Adjusting share of C replaced by O to reach a given lattice parameter a in ZrHfC2 (P4/mmm)

The share of C replaced by O that brings the lattice parameter a of ZrHfC2 (P4/mmm) to 3.3039 Å ± 0.0010 Å is sought, using PBE in VASP 6.6.1. The answer must come from runs at 0, 6.25, 12.5 and 25 %, since these are the only settings that can be computed.

The search begins at 0 %, with a result of 3.3081 Å.

The first run already used a setting at the end of the range, and its value came out too high. That leaves only the settings on one side of it, so the next run uses 6.25 %. It gives 3.3044 Å.

That meets the target within the tolerance. The search stops here after two runs.